## A crystal with a chosen mean nearest-neighbour distance among crystals of space group Pmn2_1

Among 12 crystals of space group Pmn2_1, we search for a mean nearest-neighbour distance of 1.97 Å, with a tolerance of 0.02 Å. The mean nearest-neighbour distance is calculated for one candidate after another, with r2SCAN in the unnamed plane-wave code. The following table lists the mean atomic mass of the candidates, which is already known.

```
candidate       mean atomic mass (u)
CoNiGe2                        65.72
ScTaO4                         48.32
YTaO4                          55.64
HfTiNi2Sn2                     96.86
MgZnO2                         30.42
FeCoB2                         34.10
FeAsI                          85.89
NiPtSiGe                       88.62
Ga3In3Sb2As2P2                 84.08
Hf3MoN4                        85.93
LaTaO4                         63.98
InHO2                          36.96
```

The choice was guided by earlier results for crystals of space group Pmn2_1. In that group, those with a higher mean atomic mass mostly have a larger mean nearest-neighbour distance.

1. First we calculate ScTaO4. It gives 1.91 Å.
2. This is too low. So we pick a crystal with a higher mean atomic mass: YTaO4, with 55.64 u. It gives 1.94 Å.
3. A linear estimate from the last two results gives a mean atomic mass of about 62.96 u. LaTaO4 is the closest of the remaining candidates, with 63.98 u. It gives 1.96 Å.

This result is within the tolerance, so the search is over. This is the crystal we wanted.